**Control of volume per atom in ZrRuMo4N6 (P3m1) by strain along [1-100] under uniaxial stress**

The objective is a volume per atom of 10.483 Å³ for ZrRuMo4N6 (P3m1), to within 0.009 Å³, by adjusting the strain along [1-100] under uniaxial stress. Each run is a PBE calculation in Quantum ESPRESSO 7.5. Only the following settings can be evaluated: -2, -1, 0, +1 and +2 %.

The search begins at 0 %, which gives 10.395 Å³. The value so far is too low. Since stretching a crystal usually gives it more volume, the next run uses +2 %, which gives 10.485 Å³. The result agrees with the target of 10.483 Å³ within the tolerance, so no further runs are needed. By interpolation between the runs, a value of exactly 10.483 Å³ corresponds to about +1.96 %.